The question was at which biaxial strain in the (0001) plane the mean nearest-neighbour distance of SiGe5Sn2 (P3m1) reaches 2.4957 Å, within 0.0010 Å. We answered it with PBEsol calculations in GPAW 26.7.0. The possible settings were -2.4, -1.6, -0.8 and 0 %, and runs were restricted to these.

A first run was made at −1.6 % and gave 2.4784 Å. Because stretching a crystal usually moves its atoms apart and the last result was too low, the next setting followed directly: 0 %. Its run gave 2.4951 Å. This was within the tolerance, so the search ended after two runs.